Which biaxial strain in the (111) plane puts the maximum zone-centre phonon frequency without LO shift of LaAlO3 (cubic perovskite) at 630.33 cm⁻¹, allowing 4.00 cm⁻¹ either way? Runs with r2SCAN in the unnamed code provide the answer. The calculations could be run only at -2, -1, 0, +1 and +2 %.

At 0 %, the first calculation yields 663.92 cm⁻¹.

That is too high. A single run does not show which way to go, so a second run follows at -2 %. It gives 718.08 cm⁻¹.

Following a straight line through the last two points leads to about +1.2 %. The nearest setting on offer is +1 %, and it yields 648.08 cm⁻¹.

A linear estimate from the last two runs puts the target near +1.8 %. We run at +2 %, the nearest setting. The result is 632.82 cm⁻¹.

That is within the tolerance, so the search ends here.